This section finds the biaxial strain in the (001) plane that gives CaMnPb2 (I4/mmm) a density of states near the Fermi level of 0.746 states/eV per atom. The tolerance is 0.006 states/eV per atom. PBE calculations in VASP are used. Runs are possible only at -1, 0, +1 and +2 %.

First run: 0 %, giving 0.709 states/eV per atom. This lies below the target. A second setting, -1 %, is tried to find the direction. The result is 0.667 states/eV per atom. A straight line through the last two runs reaches the target at about +0.9 %. The nearest available setting is +1 %. It gives 0.748 states/eV per atom. This is within the tolerance, so the search ends.

Runs, in the order they were made:

```
strain (%)  DOS within 0.2 eV of the Fermi level (states/eV per atom)
0                                                               0.709
-1                                                              0.667
1                                                               0.748
```